Among 10 crystals of three elements, the search looks for one with a mean nearest-neighbour distance of 2.568 Å (within 0.040 Å). Each candidate is calculated separately with PET-OMAD-S in UPET. Each candidate's mean atomic mass was available from the start and is listed below.

| candidate | structure | mean atomic mass (u) |
|---|---|---|
| GeSn3O8 | Cmmm | 46.40 |
| Hf3P2S3 | P-62m | 86.70 |
| ZrNbB4 | P6/mmm | 37.90 |
| TiTaMo2 | P4/mmm | 105.18 |
| YNiBi | half-Heusler | 118.86 |
| ZrNbSi2 | Pmc2_1 | 60.08 |
| ZnGeN2 | P3m1 | 41.51 |
| LiIn2Ge | F-43m | 77.30 |
| Sn3PbS4 | Pm-3m | 86.45 |
| KMgH3 | cubic perovskite | 13.29 |

Among crystals of three elements, earlier results suggest that a higher mean atomic mass mostly goes with a larger mean nearest-neighbour distance. The search uses this to choose the next candidate. The search starts with YNiBi, whose mean nearest-neighbour distance turns out to be 2.767 Å. To bring the result down, the search picks a crystal with a lower mean atomic mass: TiTaMo2 (105.18 u). It gives 2.735 Å. A linear estimate from the last two results places the target near a mean atomic mass of 33.79 u. The closest remaining candidate is ZrNbB4, at 37.90 u. It gives 2.025 Å. By a linear estimate from the last two results, the target corresponds to a mean atomic mass near 89.35 u. The closest remaining candidate is Hf3P2S3 (86.70 u), which yields 2.538 Å. This crystal meets the target of 2.568 Å, which ends the search.